Band gap of VCoSi (half-Heusler) as a function of strain along [001] under uniaxial stress

For VCoSi (half-Heusler), the band gap is to be brought to 0.54 eV within 0.01 eV by choosing the strain along [001] under uniaxial stress. Runs use PBE in GPAW 26.7.0. The available settings are 0, +1, +2 and +3 %, and no others.

The first run, at +2 %, gives 0.51 eV.

This falls short, but a single run gives no direction. A second run, at +1 %, gives 0.54 eV. This lies close enough to the target of 0.54 eV, and the search stops after two runs.